The task was to identify, among 12 crystals that contain tin, a crystal with a Fermi velocity of 7.593 ×10⁵ m/s ± 0.300 ×10⁵ m/s. I calculated candidates one by one using PBEsol in VASP. I start from the mean nearest-neighbour distance of the candidates, which earlier calculations have already determined. The values are listed below.

| candidate | mean nearest-neighbour distance (Å) |
|---|---|
| MgNi2Sn (Heusler) | 2.64 |
| Nb3Sn (Cu3Au type) | 2.95 |
| InSn (C2/m) | 3.30 |
| AuPd2Sn (P4/mmm) | 2.83 |
| Zn2CdSn (F-43m) | 2.96 |
| AgAu2Sn (F-43m) | 2.89 |
| SnTe (CsCl type) | 3.30 |
| NiSnSb2 (R3m) | 2.54 |
| LiMgAuSn (F-43m) | 2.86 |
| AgAu2Sn (P-6m2) | 2.75 |
| Au3Sn (I4/mmm) | 2.95 |
| CdSnAs2 (R-3m) | 2.82 |

Among crystals that contain tin, earlier results indicate that a larger mean nearest-neighbour distance usually comes with a higher Fermi velocity. This tells me which candidate to try. I began with MgNi2Sn, whose Fermi velocity I calculated as 6.603 ×10⁵ m/s. The result is below the target. Next came AgAu2Sn (P-6m2), with a larger mean nearest-neighbour distance of 2.75 Å, which gave 7.571 ×10⁵ m/s. This is the crystal the search was meant to find, and no further candidates need checking.